For BeSe (zinc blende), the density is to be brought to 3.4 g/cm³, within 0.1 g/cm³, by varying the share of Se replaced by S. Calculations with r2SCAN in the unnamed code supply the values. No setting other than 0, 25, 50, 75 and 100 % is available for a run.

Run one is made at 75 % and gives 2.9 g/cm³. A second point is needed, as the first is too low and says nothing about the trend. At 25 % the value is 3.8 g/cm³. A linear estimate from the last two results puts the target near 47 %. The closest setting available, 50 %, gives 3.4 g/cm³. The search ends here, after three runs. The result is within the tolerance.